The aim was to find, among 10 crystals of the CsCl type, a crystal whose maximum zone-centre phonon frequency without LO shift is 177.52 cm⁻¹ to within 10.00 cm⁻¹. Each candidate was calculated separately using PET-MAD-S 1.6 in UPET.

For guidance, the table gives the known mean atomic mass of every candidate.

| candidate | mean atomic mass (u) |
|---|---|
| AlCo | 43 |
| MgZn | 45 |
| CsH | 67 |
| ZnNi | 62 |
| InPd | 111 |
| GaRu | 85 |
| LuAu | 186 |
| AlPt | 111 |
| YCd | 101 |
| CsAu | 165 |

Earlier results for crystals of the CsCl type show that those with a higher mean atomic mass mostly have a lower maximum zone-centre phonon frequency without LO shift, and this is used to guide the choice of candidates. For the first candidate, ZnNi, the maximum zone-centre phonon frequency without LO shift comes out as 252.72 cm⁻¹. The value is too high. Moving to a higher mean atomic mass, the next candidate was YCd, with 101 u, and it gave 130.61 cm⁻¹. A linear estimate from the last two points places the target near a mean atomic mass of 86 u. The closest remaining candidate is GaRu, at 85 u, which yielded 210.67 cm⁻¹. I have to report that the search did not turn up the crystal. From the data collected so far, and following the selection rule, its mean atomic mass ought to lie between 85 u and 101 u. No candidate that has not yet been tried sits in that window. For reference, the closest result was 210.67 cm⁻¹ for GaRu.